**Finding the biaxial strain in the (001) plane that gives La2Ti2O7 (Fd-3m) a chosen band gap**

Using PBE in VASP 6.6.1, we search for the biaxial strain in the (001) plane at which the band gap of La2Ti2O7 (Fd-3m) equals 2.52 eV, give or take 0.01 eV. Calculations are available only at 0, +1, +2 and +3 %, so the answer has to be one of these settings.

The search opens with a run at +1 %, which gives 2.71 eV.

We are above the target, but one result is not enough to fix the direction. A run at +3 % gives 2.52 eV. We have thus reached 2.52 eV within the tolerance, and the search finishes here.